## Finding a set ionisation energy among films with (110) faces

Task: among 11 films with (110) faces, find one with an ionisation energy of 10.184 eV, within 0.200 eV. Method: PBE0@PBE. Program: GPAW 26.7.0. One candidate per run. These calculations start from structures relaxed with another method, PBEsol. The candidates and their band gap, as known from earlier calculations, are as follows.

```
candidate,crystal structure,film,band gap (eV)
Na2BrCl(110),P4/mmm,14.4 Å,6.60
SiGeO4(110),I4_1md,4.3 Å,5.79
InAs(110),–,"11 Å, As at the surface",1.77
GaP(110),–,"10 Å, P at the surface",2.22
SiTe2(110),I-42d,15.5 Å,2.23
SiO2(110),C222_1,4.4 Å,8.13
ZnS(110),zinc blende,15.1 Å,4.28
CaSO4(110),F-43m,6.0 Å,7.64
HfSiO4(110),F-43m,11.7 Å,3.39
Pb3SeS2(110),I4/mmm,6.0 Å,2.63
CdTe(110),zinc blende,6.9 Å,2.94
```

Earlier results for films with (110) faces show a trend. Those with a larger band gap mostly have a higher ionisation energy. This guides the choice of candidates.

Run 1 is for GaP(110). It gives 6.088 eV.

This is too low. The next choice is CaSO4(110), whose band gap is larger, at 7.64 eV. It gives 9.174 eV.

The last result is too low, so the search moves to a larger band gap. SiO2(110) (8.13 eV) gives 10.116 eV.

This is the crystal we were looking for. No further candidate is needed.